The volume per atom of crystals of space group Pm-3m and the search for a target value

Which of 11 crystals of space group Pm-3m has a volume per atom of 11.6 Å³, within 1.0 Å³? This is found by calculations with PBE in the unnamed plane-wave code, one candidate at a time. The candidates are listed below, with their known mean atomic mass.

| candidate | mean atomic mass (u) |
|---|---|
| Na4Hg | 59 |
| Zn3AsN | 57 |
| Sc4Be | 38 |
| W3MoB | 132 |
| Zr | 91 |
| TiTa3N4 | 81 |
| Ga3InN4 | 48 |
| Pb4O | 169 |
| Be3SbN | 33 |
| Hf2Sb3 | 144 |
| Tl | 204 |

It has been found for crystals of space group Pm-3m that, where the mean atomic mass is higher, the volume per atom is mostly larger as well. This guides the search.

A first calculation is made for W3MoB. It gives 14.8 Å³. The value is too high. The next candidate, Zr, has a lower mean atomic mass (91 u). For it, 26.5 Å³ is obtained. Against the rule of thumb, Zr led away from the target. Clearly, the mean atomic mass does not decide everything. Further candidates are tried. A lower mean atomic mass is called for, as the last value was too high. For Be3SbN, with a mean atomic mass of 33 u, the calculation gives 10.9 Å³. This crystal meets the requirement. The search is finished after three runs.